# Identification of a crystal with a target density of states near the Fermi level among crystals of space group Pm-3

The aim was to find which of 10 crystals of space group Pm-3 has a density of states near the Fermi level of 1.291 states/eV per atom to within 0.020 states/eV per atom. Candidates were calculated one after another with VASP at the PBE level. The structures used here were obtained from a preceding relaxation with PBEsol.

For each candidate, the mean atomic mass is already known and is given in the table below.

| candidate | mean atomic mass (u) |
|---|---|
| Zr6ZnPt | 101 |
| Zr6ZnNi | 84 |
| AlPtMo6 | 100 |
| V6AlGe | 51 |
| V6GaGe | 56 |
| Zr6ZnCu | 85 |
| Zr6ZnCo | 84 |
| Zr6ZnPd | 90 |
| V6SiGe | 51 |
| Ti6AuIr | 85 |

Among crystals of space group Pm-3, a higher mean atomic mass has been found in earlier results to go mostly with a lower density of states near the Fermi level, and the selection was guided accordingly.

A value of 0.525 states/eV per atom was obtained for the first candidate, AlPtMo6. This result is too low, so a crystal with a lower mean atomic mass was chosen next: V6SiGe, whose mean atomic mass is 51 u. It gave 1.401 states/eV per atom. According to a linear estimate, the target corresponded to a mean atomic mass of about 57 u. The next candidate was V6GaGe (56 u), which gave 1.550 states/eV per atom. The result for V6GaGe moved away from the target, contrary to the rule of thumb, which indicates that the mean atomic mass is not the only factor. The search was nevertheless continued. Since the value exceeded the target, Zr6ZnCo, with a higher mean atomic mass of 84 u, was calculated next, yielding 1.405 states/eV per atom. Since the value exceeded the target, Zr6ZnPd, with a higher mean atomic mass of 90 u, was calculated next, yielding 1.301 states/eV per atom. This crystal matches the target of 1.291 states/eV per atom within the tolerance and was accordingly taken as the result of the search.